The aim was to find the pressure at which the melting point of Cu (fcc) came to 1761 K, within 20 K. The runs used PBEsol in VASP. Melting points come from a machine-learned potential, with a correction to PBEsol. Only a fixed set of settings was available for the simulations: 0, 2.5, 5, 7.5 and 10 GPa.

A first calculation at 0 GPa yielded 1404 K. An extreme setting opened the search and produced a value below the target. The next step therefore went the only way left, to 5 GPa, where the result was 1606 K.

The last two runs, joined by a straight line, pointed to roughly 8.8 GPa. At 10 GPa, the closest setting on offer, the result was 1749 K. With that, the target of 1761 K was met, and the search stopped.